# BN (single layer): adjusting biaxial strain in its plane to reach a given ionisation energy

The aim is to find the biaxial strain in its plane at which BN (single layer) has an ionisation energy of 5.862 eV to within 0.006 eV, using PBE in Quantum ESPRESSO 7.5. Only 0, +0.75, +1.5 and +2.25 % can be used as settings for the runs.

The run at 0 % comes out at 5.820 eV. Starting from an extreme setting gave a value below the target. That leaves only the settings on one side, and +1.5 % comes next, at 5.878 eV.

From the last two runs, a linear estimate gives roughly +1.09 %. The run at +0.75 %, the closest available, yields 5.850 eV. The target of 5.862 eV is bracketed by +0.75 % and +1.5 %, which sit next to each other among the settings. Neither result is within the tolerance. +0.75 % is the nearer, at 5.850 eV, and a straight line between the two reaches the target at about +1.07 %.